### The search for a given band gap among crystals that contain sulfur

Among 11 crystals that contain sulfur, one with a band gap of 1.1 eV within 0.1 eV is sought. Candidates are calculated one after the other with r2SCAN+D3(BJ) using the unnamed code. For each candidate, the mean nearest-neighbour distance has been determined in previous calculations, as summarised in the table below.

\begin{tabular}{lr}
\hline
candidate & mean nearest-neighbour distance (Å) \\
\hline
Sn4TeS7 (P3m1) & 2.602 \\
H2C5S2BrN2 (P2\_1/c) & 1.349 \\
ZrSi3S8 (P2/m) & 2.345 \\
WS2 (R3m) & 2.404 \\
Zn6Se5S (P31m) & 2.391 \\
Hf4Te7S (P3m1) & 2.766 \\
KInP2S7 (C2) & 2.202 \\
TaS2 (R3m) & 2.465 \\
Zn2SeS (Cm) & 2.351 \\
Zr3SiS8 (P-3m1) & 2.434 \\
H2C4SN (P2\_1/c) & 1.264 \\
\hline
\end{tabular}

Among crystals that contain sulfur, a larger mean nearest-neighbour distance has generally been found to accompany a smaller band gap in earlier results. The selection of candidates is guided accordingly.

For Zn6Se5S, the first crystal considered, the band gap comes out as 2.1 eV. Since the result exceeds the target, the next candidate is chosen with a larger mean nearest-neighbour distance. This is Hf4Te7S, with a mean nearest-neighbour distance of 2.766 Å, and its calculation yields 0.0 eV. A linear estimate from the last two results puts the target near a mean nearest-neighbour distance of 2.570 Å. The closest remaining candidate is Sn4TeS7 (2.602 Å), which yields 1.1 eV. With this result, the crystal sought has been found, the target of 1.1 eV having been met after three runs.